Tuning the lattice parameter c of ZnPb2TeS2 (I4mm) by pressure

To find the pressure giving ZnPb2TeS2 (I4mm) a lattice parameter c of 20.4785 Å (tolerance 0.0400 Å), a series of PBE calculations was run in VASP 6.6.1. Calculations are available only at the following settings: 0, 1.5, 3, 4.5 and 6 GPa.

The first run, at 0 GPa, gives 21.0027 Å. Given that the present value is too high and that pressure usually shortens the lattice parameters, the appropriate next setting is 3 GPa. It gives 20.4962 Å. This meets the target of 20.4785 Å within the tolerance, and the search stops here.